At which biaxial strain in its plane does the film height of Bi2Te3 (single layer) reach 7.575 Å, within 0.010 Å? We answer this with SevenNet-l3i5 calculations in SevenNet. The accessible settings are restricted to -1, 0, +1 and +2 %.

We start at +1 % and obtain 7.487 Å. This is too low, and one run does not show which direction raises it. A second run at −1 % gives 7.672 Å. A linear estimate from the last two points places the target near 0.0 %. We run the closest setting, 0 %, and obtain 7.580 Å. The search is complete after three runs, since this value matches the target within the tolerance.